Finding the right biaxial strain in the (001) plane for a chosen in-plane stress in Li2GaRh (F-43m)

At which biaxial strain in the (001) plane does the in-plane stress of Li2GaRh (F-43m) reach 2.330 GPa, within 0.200 GPa? Calculations with PBEsol in GPAW can answer this. Runs were possible at a fixed set of settings only. These were -2.4, -1.2, +1.2 and +2.4 %.

We start at −2.4 %. The result is −2.103 GPa. It is known that more stretching needs more tensile stress. With the value too low, the search turns to −1.2 %. The result there is −1.192 GPa. Draw a straight line through the last two points. It reaches the target near +3.4 %. At +2.4 %, the nearest option, the result is 2.411 GPa. Done. At +2.4 %, we get 2.411 GPa. In total, the search needed three runs.